### Looking through crystals that contain strontium for the right formation energy

The task here is to pick out, from 16 crystals that contain strontium, one with a formation energy of -1.017 eV/atom to within 0.080 eV/atom. The formation energy is calculated one crystal after another, using PBEsol in VASP.

From earlier calculations, the volume per atom of each candidate is already known:

```
candidate,structure,volume per atom (Å³)
SrHF,half-Heusler,16.02
Sr2TiMoO6,P4/mmm,12.09
Sr2ZrPbO6,P4mm,14.76
Sr2ZrSnS6,P-3m1,23.84
Sr3HfMn2O9,P4/mmm,11.90
Sr2NbInO6,Fm-3m,13.57
Sr3Co2Br2O5,I4/mmm,16.01
BaSrHfTiO6,Pmmm,13.13
SrZrSeO2,P4/mmm,18.63
BaSrMnWO6,R-3m,12.98
SrSnCO,P3m1,18.64
Ba3SrSn4O12,Im-3m,13.96
SrHF,P4/nmm,16.12
Sr3Mn2O5,Immm,13.86
Sr3As4,Fdd2,27.77
Sr2TaAlS6,C2/m,21.02
```

Earlier results for crystals that contain strontium show that those with a larger volume per atom mostly have a higher formation energy as well. That guides which candidate to try. First candidate: Sr2NbInO6. Its formation energy comes out at -2.694 eV/atom. That's too low, so next is a crystal with a larger volume per atom: Sr2ZrSnS6, at 23.84 Å³. It gives -1.339 eV/atom. A linear estimate from the two most recent results suggests a volume per atom of approximately 26.28 Å³. The nearest remaining candidate is Sr3As4, with 27.77 Å³, which yields -0.965 eV/atom. So Sr3As4 it is, with -0.965 eV/atom, close enough to -1.017 eV/atom. That took three runs.